Which of the crystals that contain potassium reaches the wanted transverse speed of sound

The aim here is to find which of 8 crystals that contain potassium has a transverse speed of sound of 2.19 km/s within 0.05 km/s, calculating the transverse speed of sound with PW91 in SIESTA 5.4.2 for one candidate at a time. The following table gathers the mean nearest-neighbour distance of the candidates, taken from earlier calculations.

```
candidate       mean nearest-neighbour distance (Å)
KF (rock salt)                               2.7018
KMgBi (P4/nmm)                               3.2526
KMgSb (P4/nmm)                               3.1837
KMgAs (P4/nmm)                               2.9986
KAgCl2 (P-3m1)                               2.9179
KBiTe2 (R-3m)                                3.2841
KCaI3 (P4/mbm)                               3.2500
KMgP (P4/nmm)                                2.9165
```

The choice of candidates was guided by a trend seen earlier for crystals that contain potassium: where the mean nearest-neighbour distance is larger, the transverse speed of sound is mostly lower.

Starting with KMgBi, the calculation yields 1.72 km/s. The value is too low, which points to a crystal with a smaller mean nearest-neighbour distance, and KMgSb, whose mean nearest-neighbour distance is 3.1837 Å, yields 2.17 km/s. The value is close enough to 2.19 km/s to identify this crystal as the one sought, after two runs.